One at a time, 13 crystals that contain aluminium are calculated with GFN1-xTB in tblite 0.8.0 until one shows a Debye temperature of 488.00 K, within 4.00 K. Already known for each candidate is the mean atomic mass, given in the following table.

| candidate | mean atomic mass (u) |
|---|---|
| AlGa2As2P (P3m1) | 58 |
| GaAlAs2 (P-4m2) | 62 |
| Al5GaAs2P4 (Cm) | 40 |
| Al6P5N (C222) | 28 |
| AlGaIn2P4 (P3m1) | 56 |
| AlGa6As5N2 (Cm) | 61 |
| Al2GaIn4P7 (R3m) | 57 |
| Al4As3P (Pmm2) | 45 |
| Al2InAsP2 (Imm2) | 51 |
| AlIn3P4 (P-4m2) | 62 |
| Al4SbP3 (P-43m) | 40 |
| Al2GaAs2P (I-4m2) | 51 |
| Al3Ga4As6P (I-4m2) | 60 |

Earlier results for crystals that contain aluminium show that those with a higher mean atomic mass mostly have a lower Debye temperature, which guides the choice among these candidates. The search starts with AlIn3P4, which gives 287.12 K. Since the result is too low, the next candidate has a lower mean atomic mass. This is Al6P5N, at 28 u, and it gives 486.85 K. The crystal thus meets the target within the tolerance, and the search ended.